We ask at which share of S replaced by Se the Young's modulus of Zn2CdHgS4 (Pm) reaches 57.5 GPa, within 0.4 GPa, and answer this with calculations using PBEsol in the unnamed plane-wave code. We restrict the runs to 0, 25, 50, 75 and 100 %, and no intermediate settings are computed.

At 25 %, the first calculation yields 59.2 GPa. The value lies above the target. One run alone does not reveal the direction, so we try 75 % next and obtain 54.8 GPa. From the last two runs, a linear estimate gives about 44 %. The nearest setting we can use is 50 %, which yields 57.3 GPa. This is within the tolerance of the target value, so the search ends.